For Al2O3 (Pna2_1), the aim is a band gap of 5.6 eV within 0.1 eV. The biaxial strain in the (001) plane is varied, and each setting is calculated with r2SCAN in the unnamed plane-wave code. Only the settings -2, -1, 0, +1 and +2 % were available for the runs.

The first run, at 0 %, gives 6.0 eV.

The first value is too high. A run at +2 % is needed to establish the direction, and it gives 5.6 eV. Since this matches the target of 5.6 eV within the tolerance, no further runs are needed.